**Determination of the pressure at which Sr2HfTiO6 (P4/mmm) reaches a target band gap**

Objective: find the pressure at which the band gap of Sr2HfTiO6 (P4/mmm) reaches 1.951 eV within 0.010 eV. Each run is an optB88-vdW calculation in CP2K. Structural relaxation was performed separately, with r2SCAN. Runs are available only at the following settings: 0, 3, 6 and 12 GPa.

Run 1, at 0 GPa: 1.827 eV. The initial run, at the outermost available setting, gave a value that is too low. One side of the range is left. 3 GPa is tried next and yields 1.869 eV. A straight line through the two most recent results crosses the target at approximately 8.9 GPa. Calculated at 6 GPa: 1.908 eV. From a linear estimate the target lies at about 9.3 GPa. At 12 GPa, the nearest available setting, the value is 1.976 eV. Result of the search: no suitable setting. The target value 1.951 eV lies between the results for the neighbouring settings 6 GPa and 12 GPa. Of these, 12 GPa is closer, at 1.976 eV. Interpolating linearly between them places the target near 9.8 GPa.

Summary of all runs, in the order carried out:

| pressure (GPa) | band gap (eV) |
|---|---|
| 0 | 1.827 |
| 3 | 1.869 |
| 6 | 1.908 |
| 12 | 1.976 |